The question here is which of 14 crystals that contain tungsten has a density of states near the Fermi level of 0.19 states/eV per atom, within 0.01 states/eV per atom. The density of states near the Fermi level is calculated one candidate at a time with r2SCAN in VASP. From previous calculations, the volume per atom is known for all of the candidates. These values are collected in the table.

| candidate | structure | volume per atom (Å³) |
|---|---|---|
| KCaNbWO6 | F-43m | 12.497 |
| NbWMo | P3m1 | 16.420 |
| Zr2HfWSi4 | Pm | 16.415 |
| TiTaW5Mo | R3m | 16.103 |
| NbWO4 | I-4m2 | 11.280 |
| Cu5IrWMo | Amm2 | 13.086 |
| Hf2WC3 | I4/mmm | 11.630 |
| WB | Cmcm | 10.375 |
| WMo3C4 | Pmm2 | 10.400 |
| Ba2PdWO6 | Fm-3m | 14.084 |
| HfW | CsCl type | 18.289 |
| TiW7 | Cmmm | 15.979 |
| Ti3WSi2Ge2 | Pmmm | 15.146 |
| NbW4 | I4/mmm | 16.322 |

Earlier results for crystals that contain tungsten show that those with a larger volume per atom mostly also have a higher density of states near the Fermi level. This was used to guide the choice of candidates. For the first candidate, NbWMo, the calculated density of states near the Fermi level is 0.46 states/eV per atom. The value is too high. The next choice is therefore Ba2PdWO6, which has a smaller volume per atom of 14.084 Å³, and its result is 0.32 states/eV per atom. A linear estimate points to a volume per atom of about 11.915 Å³. Among the remaining crystals, Hf2WC3 is closest (11.630 Å³). For it, 0.33 states/eV per atom is found. Here the rule of thumb fails, because the result for Hf2WC3 moved away from the target. The volume per atom alone does not decide the outcome, so the search continues. Since the result is above the target, a crystal with a smaller volume per atom is chosen next. This is WMo3C4, whose volume per atom is 10.400 Å³, and it gives 0.19 states/eV per atom. This result is close enough to the target of 0.19 states/eV per atom, so the search ends with this crystal after four runs.